**Tuning TaNb4Ru5 (P2/m) to a wanted volume per atom by varying the pressure**

The question is at which pressure the volume per atom of TaNb4Ru5 (P2/m) reaches 15.35 Å³, within 0.02 Å³. I answered it with r2SCAN calculations in VASP. For this one, runs can be done at 0, 2.5, 5 and 7.5 GPa and nowhere in between.

A first calculation at 0 GPa comes out at 15.80 Å³.

The value so far is too high. Since pressure lowers the volume per atom, the next setting to try is 5 GPa, and that gives 15.50 Å³.

The linear estimate through the last two runs is about 7.5 GPa. Running the nearest setting, 7.5 GPa, gives 15.36 Å³.

The result is within the tolerance around the target, which ends the search after three runs.